**Picking one of the crystals of three elements by its effective electron mass**

Among 13 crystals of three elements, one with an effective electron mass of 0.97 mₑ is wanted. Results within 0.04 mₑ count as a match. The effective electron mass comes from WC calculations in SIESTA 5.4.2, done for one candidate after another.

We begin with known values. The following table gives the minimum direct gap of each candidate from earlier calculations.

```
candidate,structure,minimum direct gap (eV)
Na6S5O,P3,1.1
InAlSb2,I-42d,0.6
Rb2CaH4,I4/mmm,3.2
CaSiO3,cubic perovskite,4.7
BaCu2O2,I4_1/amd,1.4
Si3GeO8,Immm,3.4
BaAg2O2,I4_1/amd,1.7
Ga4P3F3,Cm,1.9
GaInO3,R3c,1.5
Na4HgAs2,R-3m,0.7
Mg3ZnSe4,P3m1,2.0
KClO3,R3m,4.5
MgGeAs2,I-42d,0.5
```

Earlier results for crystals of three elements show a trend. Those with a larger minimum direct gap mostly have a larger effective electron mass. We use this to guide the choice.

The first crystal to be calculated is MgGeAs2. It gives 0.05 mₑ. This result is too low. So the next candidate should have a larger minimum direct gap. I chose KClO3, with a minimum direct gap of 4.5 eV. It gives 1.07 mₑ. The value lies above the target. A crystal with a smaller minimum direct gap is therefore next. This is Si3GeO8, at 3.4 eV. The result is 0.42 mₑ. After three runs, no matching crystal was found. The search rule and the earlier results set the expected minimum direct gap between 3.4 eV and 4.5 eV. However, no untried candidate has a minimum direct gap in this interval. The nearest result belongs to KClO3, with a value of 1.07 mₑ.